### Finding the biaxial strain in the (001) plane at which Li6ZnO4 (P4_2/nmc) reaches a chosen band gap

For Li6ZnO4 (P4_2/nmc), the question is what biaxial strain in the (001) plane gives a band gap of 3.413 eV, within 0.007 eV. Runs at different settings were calculated in FLEUR with LDA (VWN). Before these calculations, the crystal structures were relaxed with PBE, which is another method. No settings other than 0, +0.5, +1 and +1.5 % can be used in the calculations.

The value at 0 %, the first setting tried, is 3.555 eV.
Since the first result was too high and it came from the setting at the very end of the range, the search had to move in the only direction left. This led to +1 %, which gave 3.457 eV.
A straight line through the last two runs reaches the target at about +1.45 %. The nearest setting available is +1.5 %, which gives 3.411 eV.
The result is within the tolerance, so the search is complete after three runs.